Calculations with LDA in Quantum ESPRESSO are used to find the biaxial strain in the (001) plane at which the volume per atom of TiNbN2 (P2/m) comes to 9.67 Å³, allowing a deviation of 0.02 Å³. Calculations can be performed only at the following settings: -0.8, 0, +0.8 and +1.6 %.

The search begins at 0 %, where the value obtained is 9.72 Å³. The value obtained so far is too high. Since stretching a crystal usually gives it more volume, the next run is made at −0.8 %, which gives 9.64 Å³. For the neighbouring settings −0.8 % and 0 %, the results lie on either side of the target of 9.67 Å³. Neither is close enough to it. A linear estimate puts the target at about −0.50 %, and the closest of the available settings is −0.8 %, which gives 9.64 Å³.